Our goal is an in-plane stress of -4.02 GPa for HfOs (CsCl type), within 0.80 GPa, and the setting we can change is the biaxial strain in the (111) plane. We find it by running PW91 calculations in GPAW. Only the following settings are open to us for calculations: -2, -1, +1 and +2 %. Any answer must come from one of these.

We begin at +1 %. This first run gives 3.77 GPa.

The value so far is too high. We know that more stretching needs more tensile stress, so the next setting should lie on the side this points to. We try -1 %, which gives -3.94 GPa. This is close enough to the target of -4.02 GPa, so the search ends after two runs.